# Search among crystals that contain chromium for a given maximum atomic spin moment

This search covers 9 crystals that contain chromium. The target maximum atomic spin moment is 0.9 μB, within 0.1 μB. Candidates are calculated one after the other with PBE in VASP 6.6.1. For each candidate, earlier calculations provide the volume per atom. These values are listed below.

| candidate | structure | volume per atom (Å³) |
|---|---|---|
| Cr3PtB2C | Cmcm | 9.6 |
| Cr6Be15Pd8 | I-42m | 11.2 |
| Hf2TiCr2Ge3 | Cmcm | 16.7 |
| ScCrB4 | Pbam | 9.0 |
| CrFe11Si4 | R-3m | 10.9 |
| CrNiO2 | P3m1 | 9.8 |
| CrFeS2 | P-3m1 | 14.8 |
| CrNiTe2 | Imm2 | 20.3 |
| CrMoCN | R3m | 9.7 |

The choice uses a trend seen before in crystals that contain chromium. Crystals of this kind with a larger volume per atom mostly have a larger maximum atomic spin moment. Run 1 is for Hf2TiCr2Ge3. It gives 1.4 μB. Above the target. Next candidate: CrFeS2, with a smaller volume per atom of 14.8 Å³. Result: 2.9 μB. The result of CrFeS2 contradicts the rule of thumb. It lies further from the target. The volume per atom is not the only factor. The search goes on. With the value too high, the next choice is ScCrB4, which has a smaller volume per atom of 9.0 Å³ and gives 0.9 μB. This crystal meets the target. The search is complete.